**The ionisation energy of Mg5Te3Se2 (C2/m) as a function of the thickness of a film with (100) faces**

Using VASP with rSCAN, we search for the thickness of a film with (100) faces at which the ionisation energy of Mg5Te3Se2 (C2/m) equals 5.470 eV to within 0.001 eV. Before these calculations, the structures were relaxed with a different method, r2SCAN. Keep in mind that runs are possible at 4.6, 9.2, 13.7 and 18.3 Å and at no other settings.

Our starting point is 13.7 Å. There the result is 5.467 eV. That lies below the target. To see which direction helps, we add a run at 4.6 Å, and obtain 5.631 eV. The results at 4.6 Å and 13.7 Å bracket the target. A run at 9.2 Å, in between, gives 5.470 eV. This value is close enough to the target, so the search is finished.